### Which of the crystals of three elements has the wanted effective electron mass

We search 14 crystals of three elements for an effective electron mass of 1.09 mₑ, within 0.05 mₑ, calculating one candidate at a time with PBEsol in VASP. Each candidate has already had its band gap calculated, and these earlier results are summarised below.

| candidate | band gap (eV) |
|---|---|
| LiGaSe2 (I-42d) | 2.1 |
| Li9Sb2As (Immm) | 0.8 |
| ZrSiO4 (F-43m) | 5.0 |
| CsYS2 (R-3m) | 2.0 |
| Lu4Ti3O12 (R-3) | 2.7 |
| Al4GaSb5 (Imm2) | 0.9 |
| K2NaN9 (C2/m) | 4.3 |
| Mg5Te4Se (I-4) | 2.3 |
| Si2PbN4 (P2_1/m) | 0.9 |
| Ge3PbS4 (Cm) | 0.5 |
| Zn3SnO4 (Imm2) | 1.5 |
| YTaO4 (C2/m) | 3.8 |
| K7LiS4 (P-43m) | 2.3 |
| Ge2SnN4 (P2_1/m) | 1.1 |

Among crystals of three elements, a larger band gap has mostly gone together with a larger effective electron mass in earlier results. This trend, which we apply only within crystals of three elements, guides our choice.

1. The first candidate is Ge2SnN4, whose effective electron mass comes out at 0.19 mₑ.
2. The result is too low, so we pick YTaO4, which has a larger band gap of 3.8 eV. Its calculation gives 1.07 mₑ.

The search is thus finished after two runs, since this crystal is the one we set out to find.